## Finding the biaxial strain in the (10-10) plane that gives ZnS (P6_3mc) the wanted density

We're searching for the biaxial strain in the (10-10) plane that gives ZnS (P6_3mc) a density of 4.37 g/cm³, plus or minus 0.01 g/cm³, by running r2SCAN+D3(BJ) in the unnamed code at several settings. Runs exist for -3.6, -2.4, -1.2 and 0 %. Those are the only settings we can pick from.

We start at 0 % and get 4.20 g/cm³.

The value so far is too low. We know that stretching a crystal usually lowers its density, so the next setting should lie on the side that corrects this. That points to −2.4 %, which gives 4.32 g/cm³.

A straight line through the last two results hits the target at roughly −3.4 %. The nearest setting to that is −3.6 %, which gives 4.38 g/cm³.

This result is within the tolerance, which ends the search.